### Identifying a crystal with a target Debye temperature among crystals that contain nitrogen

Which of 11 crystals that contain nitrogen has a Debye temperature of 615.12 K, within 20.00 K? We calculated the Debye temperature with PET-OMAD-S in UPET, one candidate at a time. The known values of the mean atomic mass for the candidates are given in the following table.

<table>
<tr><th>candidate</th><th>structure</th><th>mean atomic mass (u)</th></tr>
<tr><td>AlGa3In2N6</td><td>Cm</td><td>46</td></tr>
<tr><td>TaNb3N4</td><td>P3m1</td><td>64</td></tr>
<tr><td>AlMoN2</td><td>R-3m</td><td>38</td></tr>
<tr><td>TiSnN2</td><td>Ima2</td><td>49</td></tr>
<tr><td>Mg4SnN4</td><td>P-43m</td><td>30</td></tr>
<tr><td>HfVN2</td><td>P-6m2</td><td>64</td></tr>
<tr><td>ScInN2</td><td>I-42d</td><td>47</td></tr>
<tr><td>Al3Ga2B3N8</td><td>Pm</td><td>23</td></tr>
<tr><td>Sc2InN3</td><td>I4/mmm</td><td>41</td></tr>
<tr><td>ScAlN2</td><td>R3m</td><td>25</td></tr>
<tr><td>ZrHfNbN3</td><td>P3m1</td><td>67</td></tr>
</table>

Among crystals that contain nitrogen, a higher mean atomic mass has mostly been found together with a lower Debye temperature in earlier results, and the selection of candidates was guided accordingly.

The search started with ScInN2, whose Debye temperature comes out as 388.70 K. With the value below the target, the search moved to ScAlN2, a crystal with a lower mean atomic mass (25 u), which gives 628.50 K. This crystal thus satisfies the target of 615.12 K within the tolerance and is the one sought.